# Finding the biaxial strain in the (0001) plane that gives CuCl (wurtzite) the wanted volume per atom

The question is at which biaxial strain in the (0001) plane the volume per atom of CuCl (wurtzite) reaches 19.786 Å³, within 0.020 Å³. I answer it with PBE calculations in VASP 6.6.1. Runs are available only at -1, -0.5, 0, +0.5 and +1 %.

A first calculation at 0 % yields 19.974 Å³. Status: the value is too high. From physics, stretching a crystal usually gives it more volume. I therefore ran -1 % next, which returned 19.776 Å³. This value is acceptable, and I stopped the search.